# Picking one of the crystals that contain palladium by its density

We want to find, among 13 crystals that contain palladium, one with a density of 5.501 g/cm³, give or take 0.300 g/cm³. I calculate the density with PBE in SIESTA for one candidate after the other. For every candidate the mean atomic mass is already available, as shown in the following table.

| candidate | structure | mean atomic mass (u) |
|---|---|---|
| FeCoNiPd | Pmmm | 69.97 |
| Pd3PtGe4 | Pm | 100.61 |
| Li3Pd | Cu3Au type | 31.81 |
| Cu5Pd4Sn3 | P3m1 | 91.63 |
| AgPd2Sn | P-6m2 | 109.86 |
| CoNiPdPt | Pmmm | 104.78 |
| PdRuMo2 | P4/mmm | 99.85 |
| Pd4Si3Ge | Pm | 72.82 |
| PdPt2RuGe4 | Pm | 111.02 |
| PdS | P4_2/mmc | 69.24 |
| CoPdRuSi6 | I4mm | 48.33 |
| AlPd | CsCl type | 66.70 |
| MgPdF4 | Cmmm | 34.45 |

What helps here is that, for crystals that contain palladium, earlier results show a higher mean atomic mass mostly going with a higher density. I picked candidates on that basis.

The first calculation, for PdPt2RuGe4, gave 11.088 g/cm³. Too high, so the search moved to a lower mean atomic mass. The next candidate, CoPdRuSi6 with 48.33 u, gave 5.388 g/cm³. That matches the target of 5.501 g/cm³ within the tolerance, so this is the crystal I was looking for. It took two runs to find it.